A crystal with the wanted band gap, picked from crystals that contain gallium

Goal: find which of 10 crystals that contain gallium has a band gap of 2.42 eV, within 0.10 eV. We calculate the band gap one candidate at a time with r2SCAN in VASP. Structures come from an earlier relaxation with PBEsol. Known mean atomic mass values for the candidates:

| candidate | structure | mean atomic mass (u) |
|---|---|---|
| Sc2AlGaO6 | P-6m2 | 28.26 |
| GaBSbAs | Immm | 69.30 |
| GaFe3 | P6_3/mmc | 59.31 |
| AlGa3Sb4 | Cm | 90.40 |
| AlGa5Sb6 | R3 | 92.18 |
| Sc3AlGa2N6 | Cm | 32.11 |
| Ga4SbAs2P | P-42m | 72.68 |
| AlGa2InP2N2 | Pm | 46.40 |
| Al3Ga2In3N8 | Cm | 42.31 |
| Al4GaP5 | Cm | 33.25 |

Among crystals that contain gallium, a higher mean atomic mass mostly goes with a smaller band gap in earlier results. We use that to guide the choice. Run 1 is Al3Ga2In3N8, and the band gap comes out as 1.35 eV. That falls short. Trying a lower mean atomic mass with Sc2AlGaO6 (28.26 u) gives 3.84 eV. From a straight line through the last two results, we'd want a mean atomic mass near 36.27 u. Al4GaP5 comes nearest (33.25 u) and gives 1.91 eV. Drawing a straight line through the two latest points suggests a mean atomic mass near 31.93 u. So next is Sc3AlGa2N6 (32.11 u): 3.19 eV. Stopping the search for now, with the target of 2.42 eV not reached. Based on the rule behind the search and the results in hand, the crystal would need a mean atomic mass in the range 32.11 u to 33.25 u, and none of the remaining candidates is in that range. The closest value came from Al4GaP5: 1.91 eV.